The volume per atom of ZrHfRe2Si2 (Amm2) is to reach 15.437 Å³, within 0.008 Å³, by choice of the strain along [100] under uniaxial stress. Runs use PET-OMAD-S in UPET 0.3.1. Runs are possible only at the following settings: -2.25, -1.5, -0.75 and 0 %.

The first run, at −0.75 %, gives 15.550 Å³.

So far the result is too high, and because stretching a crystal usually gives it more volume, the search moves to −1.5 %: 15.494 Å³.

A straight line through the last two runs reaches the target at about −2.26 %. The nearest available setting, −2.25 %, gives 15.438 Å³.

The result is within the tolerance, and the search stops.